MgSiN2 (I-42d): vary strain along [110] under uniaxial stress until the band gap is 3.57 eV (tolerance 0.01 eV). Calculated with TPSS using Quantum ESPRESSO. Before the runs, all structures had been relaxed with PBEsol. Runs are available only at 0, +1, +2 and +3 %.

The first calculation, at 0 %, gives 3.55 eV. Result of the first run is below the target. That run already sat at the limit of the range, so the search can only move one way. +2 % gives 3.61 eV.

Estimate by straight line: +0.7 %. Next run at +1 %: 3.57 eV. +1 % gives 3.57 eV, which meets the target of 3.57 eV. Three runs in total.